For BiIO (single layer), the biaxial strain in its plane was sought at which the film height equalled 6.17 Å to within 0.01 Å. The film height was calculated with r2SCAN using GPAW. No settings other than 0, +0.75, +1.5 and +2.25 % could be used for the runs.

At +1.5 %, the initial calculation yielded 6.07 Å.

The result fell short of the target. With only one run, the direction of change was not yet known, so a further run was made at +2.25 %, which gave 6.03 Å.

A linear estimate from the last two runs placed the target near -0.37 %. The run was made at the closest available setting, 0 %, and gave 6.17 Å.

As this was within the tolerance, the search stopped at that point.